Search among crystals that contain niobium for a crystal with a set density

Among 12 crystals that contain niobium, a crystal with a density of 4.619 g/cm³, within 0.200 g/cm³, is sought. Candidates are calculated one after the other with MACE-MPA-0 in MACE 0.3.16.

For all candidates, the mean atomic mass is known in advance. The values are given in the following table.

```
candidate,structure,mean atomic mass (u)
TiNbNO3,P2_1,33.80
HfNbV2N4,P4/mmm,53.66
RbNbO3,Amm2,45.27
Ti2TaNbO8,C222,41.47
NbMo2Si5Ge,Cm,55.32
KLiNbBiO6,R3,44.39
Sr2NbSbTe6,P-3m1,115.55
YNbO4,C2/m,40.97
HfTiNbN3,Cmcm,60.21
K2TaNbO6,C2,44.80
BaSrNbO4,I4mm,54.55
NbW4Mo,C2/m,154.04
```

The selection is guided by a trend seen in earlier results for crystals that contain niobium: where the mean atomic mass is higher, the density is mostly higher as well.

A first calculation was made for YNbO4, giving 4.281 g/cm³. Since the result was too low, K2TaNbO6 was chosen next for its higher mean atomic mass of 44.80 u. A value of 4.490 g/cm³ was obtained. The target of 4.619 g/cm³ is met by this crystal, so the search is ended here.